# Pressure of BN (wurtzite) as a function of biaxial strain in the plane normal to [001]

We want the biaxial strain in the plane normal to [001] at which BN (wurtzite) has a pressure of -4 GPa, give or take 1 GPa. I used LDA in the unnamed plane-wave code to find it. I can only run it at +0.6, +1.2, +1.8, +2.4 and +3 %.

Starting at +3 %, I got -20 GPa. Right now the value is too low. Since stretching a crystal lowers the pressure in it, I moved to +1.8 %. The value there is -12 GPa. The linear estimate from the last two runs is about +0.60 %. I used +0.6 %, the closest setting, and got -4 GPa. That result meets the target within the tolerance. No further runs are needed.